### Identifying a crystal of suitable surface energy among films that contain lithium

To find a surface energy of 0.351 J/m² within 0.070 J/m² among 10 films that contain lithium, the candidates are calculated one by one with MACE-MPA-0+D3(BJ) in MACE.

Earlier calculations give the mean nearest-neighbour distance of each candidate, listed in the following table.

```
candidate         crystal structure    film  mean nearest-neighbour distance (Å)
CsLi2Cl3(110)                  Cmcm  21.9 Å                                 2.51
Li2TaSbO6(11-20)                R-3   7.8 Å                                 1.92
Li3AlGa2O6(010)                C2/m   4.3 Å                                 1.90
Li2TaNbO6(11-20)                R-3   7.7 Å                                 1.94
Li2O(311)              antifluorite  12.6 Å                                 1.88
LiMgN(001)                     Pnma  10.0 Å                                 2.02
LiBeAs(001)                  P4/nmm   6.1 Å                                 2.44
Li2ZrO3(010)                   C2/c   9.1 Å                                 2.01
LiTaO3(11-20)                   R3c   7.7 Å                                 1.91
SrLi4N2(110)               I4_1/amd   5.3 Å                                 1.96
```

Within films that contain lithium, earlier results link a larger mean nearest-neighbour distance to a smaller value of surface energy in most cases. The candidates are chosen accordingly. The first candidate is Li2O(311), with a surface energy of 2.036 J/m². To bring the value down, the next candidate is LiBeAs(001), with a larger mean nearest-neighbour distance of 2.44 Å. Its result is 0.699 J/m². The result lies above the target. The search therefore moves to CsLi2Cl3(110), whose mean nearest-neighbour distance is larger at 2.51 Å, and obtains 0.232 J/m². No untried candidate has a mean nearest-neighbour distance between 2.44 Å and 2.51 Å, which is the range that the guiding rule and the results so far indicate for the wanted crystal. The search therefore stops at this point. Its closest result was the value of 0.232 J/m² for CsLi2Cl3(110).